## Finding the biaxial strain in the (10-10) plane that gives LiAg2H6 (P321) a target strain normal to the plane

At which biaxial strain in the (10-10) plane does the strain normal to the plane of LiAg2H6 (P321) reach 1.1 %, within 0.2 %? Calculations with LDA in SIESTA 5.4.2 answer this. Calculations are available only at the following settings: -3, -1.5, +1.5 and +3 %.

We start at +3 % and obtain −2.0 %. So far the result is too low. It is known that a crystal that is stretched in a plane usually gets thinner across it. The search therefore continues with −1.5 % and obtains 1.1 %. That falls within the tolerance, which ends the search. It took two runs in total.